Selection of a candidate from crystals that contain phosphorus on the basis of density

The aim of this search is to identify, among 10 crystals that contain phosphorus, one whose density equals 3.3 g/cm³ to within 0.1 g/cm³. Each candidate was calculated individually with the unnamed plane-wave code at the rVV10 level. The following table gives the known mean atomic mass for every candidate.

| candidate | structure | mean atomic mass (u) |
|---|---|---|
| Al2B2PN3 | P-6m2 | 19 |
| AlBP2 | P-3m1 | 25 |
| Mn2PBr | P3m1 | 55 |
| ZnSiP2 | P3m1 | 39 |
| InB3P4 | Amm2 | 34 |
| VMnP2S6 | C2 | 36 |
| Mn2PI | P3m1 | 67 |
| Au2Bi2PNCl2 | R3m | 116 |
| Mn2PCl | P3m1 | 44 |
| B3P2N | Cmcm | 18 |

Earlier results for crystals that contain phosphorus show that those with a higher mean atomic mass mostly have a higher density, and this trend was used to guide the choice of candidates.

We began with Mn2PCl, obtaining a density of 3.5 g/cm³.

This is too high, so a crystal with a lower mean atomic mass was chosen next: ZnSiP2, with a mean atomic mass of 39 u. It gives 3.3 g/cm³.

The search thus ends with this crystal, whose value agrees with the target of 3.3 g/cm³ within the tolerance.